For Ta2O5 (Cmmm) I looked for the strain along [001] under uniaxial stress that gives a band gap of 2.039 eV, accepting a deviation of up to 0.010 eV. The calculations were done with PBE in VASP 6.6.1. The settings open to me are 0, +1.5, +3 and +4.5 %. Nothing in between can be run.

A first calculation at +4.5 % yields 1.964 eV. I began at one end of the available settings. The value was too low, so the only settings left to try were on one side, and I continued with +3 %. It gave 2.034 eV. This is close enough to the target of 2.039 eV, and the search ends after two runs.